Among 13 crystals that contain indium, the target is a volume per atom of 12.3 Å³ to within 0.7 Å³. Calculations use PET-OMAD-S in UPET 0.3.1 and treat one candidate at a time. The following table gives the known mean atomic mass of every candidate.

| candidate | mean atomic mass (u) |
|---|---|
| In2BN3 (P3m1) | 47.08 |
| Al3InBi3As (Cm) | 112.20 |
| Zr4AlInN2 (P-6m2) | 66.84 |
| InAgSe2 (P4/nmm) | 95.16 |
| LiInTe2 (I-42d) | 94.24 |
| Y2Sc3InN6 (Cm) | 42.63 |
| GaIn3As3P (Pmm2) | 83.74 |
| Al2GaIn3P6 (P1) | 54.50 |
| Al2InPt (P-3m1) | 90.97 |
| Al2In2SbAs3 (Amm2) | 78.77 |
| Ga2In2As3P (Fmm2) | 78.10 |
| LiIn3 (Cu3Au type) | 87.85 |
| Al5In3Sb3As2P3 (Pm) | 67.96 |

For crystals that contain indium, earlier results indicate that the volume per atom is mostly larger where the mean atomic mass is higher. The choice of candidates follows this trend.

We start with Al2In2SbAs3: 26.9 Å³. Since the value is above the target, the next candidate has a lower mean atomic mass: Y2Sc3InN6 at 42.63 u, giving 12.5 Å³. The search therefore ends: this is the crystal sought.